The aim is the pressure giving TiWO4 (Cmmm) a density of 7.62 g/cm³, within 0.01 g/cm³, found by PET-OMAD-S calculations in UPET. The computed data cover only the settings 0, 2, 4, 6 and 8 GPa.

A first calculation at 4 GPa yields 7.74 g/cm³. It is known that pressure raises the density. As the value obtained so far is too high, 0 GPa is chosen next and yields 7.62 g/cm³. This meets the target within the tolerance and concludes the search.